At what strain along [001] under uniaxial stress does the density of TaAl2Ni (I-4m2) reach 8.31 g/cm³, within 0.01 g/cm³? Calculations with MACE-MPA-0 in MACE 0.3.16 answer this. Runs are possible only at -4.5, -3, -1.5 and 0 %.

At -3 %, the result is 8.36 g/cm³. Current value: too high. Because stretching a crystal usually lowers its density, we move to 0 %. Result: 8.26 g/cm³. Assuming a straight line through the last two runs, the target falls at about -1.5 %. The nearest setting, -1.5 %, gives 8.31 g/cm³. This meets the target, 8.31 g/cm³, within the tolerance. The search took three runs.